Goal: a volume per atom of 11.0 Å³, within 0.2 Å³. Candidates: 11 crystals that contain hafnium. Method: PBEsol in VASP 6.6.1, one candidate per run. The candidates and their known mean atomic mass are listed here.

```
candidate   structure  mean atomic mass (u)
Hf2SnPb3O9     P4/mmm                 82.75
LuZrHf2         P-6m2                155.79
Zr3HfNbN5        Imm2                 61.51
HfTa2WO8          P-1                 71.02
HfWO5            C2/m                 63.19
Hf2CN            R-3m                 95.75
Hf2SiSnO8        Immm                 52.65
ZrHfTi2O8        P422                 41.12
HfNb2O6         P-3m1                 51.14
Hf3NbN4         Pm-3m                 85.55
Hf2TaNbSi4       Pmmm                 92.90
```

We choose by mean atomic mass. For crystals that contain hafnium, a higher mean atomic mass has mostly gone with a larger volume per atom. The first candidate is LuZrHf2. Its volume per atom comes out as 22.9 Å³. This is too high, so we need a lower mean atomic mass. Hf2SiSnO8 has 52.65 u. Its result is 11.1 Å³. This crystal fits. The search stops here.